This section seeks the biaxial strain in the (001) plane at which TaVP2 (C2) attains a density of 8.63 g/cm³, to within 0.01 g/cm³, using PBEsol as implemented in GPAW. Calculations are available only at -1, -0.5, 0, +0.5 and +1 %, so the answer can be given only in terms of these settings.

The first setting tried is +1 %, which gives 8.36 g/cm³.

The value obtained so far is too low, and since stretching a crystal usually lowers its density, the next run was placed at +0.5 %, which gave 8.42 g/cm³.

Drawing a straight line through the two most recent runs places the target at roughly -1.25 %, so the next run is made at the nearest available setting, -1 %, and gives 8.63 g/cm³.

Since this agrees with the target of 8.63 g/cm³ within the tolerance, no further runs are needed.

The complete sequence of runs set out above is given in the table below, from the first calculation to the last.

\begin{tabular}{lr}
\hline
strain (\%) & density (g/cm³) \\
\hline
1 & 8.36 \\
0.5 & 8.42 \\
-1 & 8.63 \\
\hline
\end{tabular}